We're searching for the share of Pt replaced by Pd that gives Pt4Si3Ge (Pm) a lattice parameter c of 6.03 Å, plus or minus 0.01 Å, by running PBEsol in VASP at several settings. Runs exist for 0, 25, 50, 75 and 100 %. Those are the only settings we can pick from.

So first we try 75 %. That gives 6.08 Å. We're above the target, and from one run we can't see which way to go. The next run, at 25 %, gives 6.00 Å. Using a straight line through the two latest runs, we'd expect the target at about 44 %. We run the nearest setting, 50 %, and get 6.04 Å. Since this is within the tolerance of the target value, there is no need for another run.